Here we search 11 crystals of space group Cm for a Debye temperature of 258 K within 10 K. We run PET-OMat-S calculations in UPET, one candidate after the other. We do know one thing in advance: the mean atomic mass of each candidate, listed below.

```
candidate,mean atomic mass (u)
Al2Ga3InN6,38.5
Zn3PbTe2SeS,96.2
AlGa6SbAs6,72.6
TaAl6Cu2Mo2,60.2
Al6AsP5,32.6
AlInB2Sb4,81.3
Al2InB3SbAs5,58.1
Ag4TeSe3S2,86.0
Al3Ga3Bi2N4,63.7
NiCuRu2,81.1
Al5As2P3,37.8
```

Among crystals of space group Cm, a higher mean atomic mass has mostly gone with a lower Debye temperature in earlier results. This tells us where to look first.

1. We begin with AlGa6SbAs6, which gives 310 K.
2. That is too high, so we turn to a crystal with a higher mean atomic mass: NiCuRu2, with 81.1 u. It gives 384 K.
3. With NiCuRu2, the result moved away from the target although the mean atomic mass pointed the other way. We take this into account and go on. To bring the result down, we pick a crystal with a higher mean atomic mass, namely Zn3PbTe2SeS at 96.2 u. The calculation gives 167 K.
4. The linear estimate gives a mean atomic mass of about 89.9 u. The nearest candidate left is Ag4TeSe3S2, whose mean atomic mass is 86.0 u, and its result is 192 K.
5. That is too low, so we turn to a crystal with a lower mean atomic mass: AlInB2Sb4, with 81.3 u. It gives 260 K.

This result agrees with 258 K within the tolerance, and the search ends with this crystal after five runs.